**Which of the crystals of four elements meets a set formation energy**

Which of 10 crystals of four elements has a formation energy of -2.4271 eV/atom, within 0.0900 eV/atom? We calculate the formation energy one candidate at a time with LDA in SIESTA 5.4.2. For each candidate, the mean nearest-neighbour distance from earlier calculations is as follows.

| candidate | mean nearest-neighbour distance (Å) |
|---|---|
| ZrHfTiN3 (P3m1) | 2.18 |
| ZrNbTeS3 (P3m1) | 2.56 |
| Y3Sc3InN7 (R3m) | 2.30 |
| Ta2SbAsO8 (P1) | 1.92 |
| NbPtMo2S8 (P-6m2) | 2.41 |
| InGeBiTe4 (I-4m2) | 2.97 |
| Cs2Pb2Br3Cl3 (Cm) | 2.98 |
| Ga2In4As3P3 (Cm) | 2.47 |
| Al4B4Sb5As3 (P3m1) | 2.32 |
| InBi2SbTe6 (R3m) | 3.04 |

Among crystals of four elements, a larger mean nearest-neighbour distance has mostly gone with a higher formation energy in earlier results, and the search uses this as a guide.

We start with Cs2Pb2Br3Cl3, which gives -1.7176 eV/atom.

The value lies above the target. Next is ZrNbTeS3, whose mean nearest-neighbour distance of 2.56 Å is smaller, and it gives -1.2965 eV/atom.

The rule of thumb fails for ZrNbTeS3, whose result moved away from the target. Mean nearest-neighbour distance is not everything, so we keep going. With the result too high, we turn to ZrHfTiN3, which has a smaller mean nearest-neighbour distance (2.18 Å). Result: -2.3846 eV/atom.

With this result, the crystal that was looked for is found after three runs.